# Matching a target change in volume per atom within point defects in crystals that contain gold

Which of 8 point defects in crystals that contain gold reaches a change in volume per atom of -1.02 %? A deviation of up to 0.07 % is accepted. The candidates are calculated one after the other, using PBEsol in SIESTA.

The distance to the site's neighbours of each candidate is known from earlier calculations. The values are listed below.

```
candidate  crystal structure    defect  mean distance to neighbours (Å)
InAu3                   Pmmn  12.5% Sn                             2.97
MnAuSb          half-Heusler    25% Co                             2.74
CaAuAs              P6_3/mmc  12.5% La                             3.23
CuAuSn2                 P3m1  5.56% Bi                             2.87
Au5Sn                    R32     5% Pd                             2.91
CuAu2Sn3              Cmc2_1  8.33% As                             2.76
CuAu5Sn6                 R-3    20% Zn                             2.80
In2AuSn2                Aea2  16.7% Zn                             2.85
```

Guide for the search: earlier results for point defects in crystals that contain gold. In these, the change in volume per atom is mostly larger where the distance to the site's neighbours is larger. The first candidate is Au5Sn with 5% Pd. Its change in volume per atom comes out as -0.53 %. The value lies above the target. So the next candidate should have a smaller distance to the site's neighbours. CuAu5Sn6 with 20% Zn is chosen, at 2.80 Å. Its result is -1.04 %. The tolerance is met. This crystal is the result of the search.